Using PBEsol in GPAW, we calculated the effective electron mass of one candidate at a time, looking among 12 crystals of three elements for a value of 0.84 mₑ within 0.05 mₑ. Each candidate's band gap had been calculated earlier. The values were as follows.

| candidate | band gap (eV) |
|---|---|
| Sn2CN4 (Aea2) | 1.8 |
| ZnPtF6 (R-3) | 2.1 |
| Mg3ZnTe4 (Cm) | 1.6 |
| Y2TeSe2 (I-4m2) | 0.4 |
| LiZnAs (half-Heusler) | 0.7 |
| NbAlO4 (Pmn2_1) | 2.6 |
| LiNbS3 (R-3) | 0.9 |
| MgZn5O6 (P31m) | 1.1 |
| YCuSe2 (P2_1/c) | 0.8 |
| Cu4BrCl3 (P-43m) | 0.5 |
| Cu2IBr (R3m) | 0.5 |
| GaIn2P3 (Cmc2_1) | 1.0 |

Earlier data on crystals of three elements showed a larger band gap mostly paired with a larger effective electron mass. The next candidate was chosen with this in mind. For the first candidate, Y2TeSe2, the calculation gave 0.21 mₑ. Since the value was below the target, the search moved to a larger band gap with LiNbS3, at 0.9 eV, which gave 0.84 mₑ. The result was within the tolerance of the target, which identified this crystal as the one sought.